# On the biaxial strain in the (001) plane required for a target band gap in Sr3HfTiO7 (I4mm)

Calculations with LDA+U in SIESTA serve to establish the biaxial strain in the (001) plane at which Sr3HfTiO7 (I4mm) attains a band gap of 2.181 eV, within 0.010 eV. Structural relaxation preceded the calculations and was carried out with r2SCAN. The available runs are restricted to the settings -2.4, -1.2, 0, +1.2 and +2.4 %.

The first run, at 0 %, gives 2.125 eV. The value is too low, but one run alone does not indicate the direction of change, so a second run follows at −2.4 %, giving 2.251 eV. Drawing a straight line through the two most recent results gives about −1.1 % for the target. The run at −1.2 %, the nearest available setting, gives 2.186 eV. This meets the target within the tolerance, and the search is concluded.

A record of all runs, in the sequence performed, is given in the table below.

```
strain (%)  band gap (eV)
0                   2.125
−2.4                2.251
−1.2                2.186
```